# Selecting from crystals with the half-Heusler structure by Debye temperature

Target: a Debye temperature of 306 K, within 9 K. Candidates: 10 crystals with the half-Heusler structure. Method: PBE in ABINIT, one candidate per run. Below, each candidate appears with its known mean atomic mass.

| candidate | mean atomic mass (u) |
|---|---|
| ZrCoP | 60.38 |
| ScNiSb | 75.14 |
| AlInHg | 114.13 |
| ZrCoAs | 75.03 |
| AlInAu | 112.92 |
| ScPtSb | 120.60 |
| TaFeSb | 119.52 |
| ScPdSb | 91.05 |
| NaLiS | 20.66 |
| NbFeSb | 90.17 |

For crystals with the half-Heusler structure, mean atomic mass and Debye temperature mostly move in opposite directions in earlier results. A higher mean atomic mass therefore suggests a lower Debye temperature. We start with AlInHg. It gives 85 K. Since the value is too low, we try ZrCoP. Its mean atomic mass of 60.38 u is lower. The result is 472 K. The last two results suggest, by a linear estimate, a mean atomic mass of about 83.44 u. NbFeSb is closest among those left, at 90.17 u. It yields 391 K. Since the value is too high, we try AlInAu. Its mean atomic mass of 112.92 u is higher. The result is 197 K. A straight line gives about 100.14 u for the mean atomic mass. Among the remaining crystals, ScPdSb (91.05 u) is nearest. The result is 302 K. This crystal matches the target of 306 K. No further candidates are needed.